## Finding the biaxial strain in the (110) plane that sets the mean nearest-neighbour distance of Co2NiMo2 (I4/mmm)

We look for the biaxial strain in the (110) plane at which Co2NiMo2 (I4/mmm) has a mean nearest-neighbour distance of 2.486 Å. A deviation of up to 0.001 Å is accepted. Each run is a PBEsol calculation with the unnamed code. Only the settings 0, +0.75, +1.5 and +2.25 % are available for runs.

Starting point: 0 %. This gives 2.496 Å. Run one sat at the edge of the available settings. The value it gave was too high. So the search can only move one way from here. Next up is +0.75 %, which gives 2.491 Å. A linear estimate from the last two points puts the target near +1.50 %. We run +1.5 %, the closest setting. It gives 2.486 Å. That is close enough to 2.486 Å. We stop after three runs.